Finding the pressure at which TaWAs2Cl2 (P-6m2) reaches a target lattice parameter a

To locate the pressure at which TaWAs2Cl2 (P-6m2) attains a lattice parameter a of 2.9693 Å within 0.0030 Å, we performed PBE+D3(BJ) calculations in VASP at several settings. Runs are available at 0, 2, 4, 6 and 8 GPa and at no other setting.

At 0 GPa, the starting point of the search, the result is 3.0199 Å. As the current result is too high and pressure usually shortens the lattice parameters, the search continues on the side this indicates, with 2 GPa. That run gives 3.0017 Å.

A linear estimate based on the two latest runs puts the target near 5.6 GPa. Running at 6 GPa, the nearest available setting, we obtain 2.9711 Å. The result therefore agrees with the target of 2.9693 Å within the tolerance, and no further runs are needed.